Screening of crystals that contain lead for a wanted mean nearest-neighbour distance

The search concerns 13 crystals that contain lead, of which one with a mean nearest-neighbour distance of 1.99 Å (within 0.04 Å) is wanted. Each mean nearest-neighbour distance is calculated separately with PBEsol in VASP. The mean atomic mass of each candidate is already known and is listed below.

```
candidate    structure  mean atomic mass (u)
TiMnPb2O6       P4/mmm                    61
LaTiPb        P6_3/mmc                   131
Be2Pb2As3P         R3m                    86
HfPbSO2           Pmm2                    90
Pb4TeSe2S         Pmm2                   143
SrInPb2O6        Fm-3m                    71
Ba2Zr3PbO9      P4/mmm                    60
Pb4TeSe2S         Pmmm                   143
MgCdPb2Sb4         I-4                   130
SrPb3       Cu3Au type                   177
Be2Ge2Pb        P4/nmm                    74
SiSnPb8             Cm                   180
Al2SnPbO6          R32                    48
```

The choice is guided by earlier results for crystals that contain lead, in which those with a higher mean atomic mass mostly have a larger mean nearest-neighbour distance.

For Pb4TeSe2S (Pmm2), taken first, the mean nearest-neighbour distance is found to be 2.99 Å.

This is too high, so a crystal with a lower mean atomic mass is taken next: Al2SnPbO6, with 48 u. It gives 1.98 Å.

The target value of 1.99 Å is reached with this crystal, after two runs in total.